**Search over pressure for a target mean nearest-neighbour distance in CsPbI3 (cubic perovskite)**

Calculations with PBEsol+D3(BJ) in VASP serve to locate the pressure at which CsPbI3 (cubic perovskite) reaches a mean nearest-neighbour distance of 3.172 Å, within 0.010 Å. Runs are possible at 0, 2, 4 and 6 GPa only, so the answer has to be one of these settings.

At 0 GPa, the first run yields 3.325 Å. It is known that pressure usually brings the atoms closer together. With the current value too high, this points to 4 GPa, and the result there is 3.171 Å.

With this value inside the tolerance, the search stops after two runs. Between the runs, an interpolation places the setting for exactly 3.172 Å near 3.97 GPa.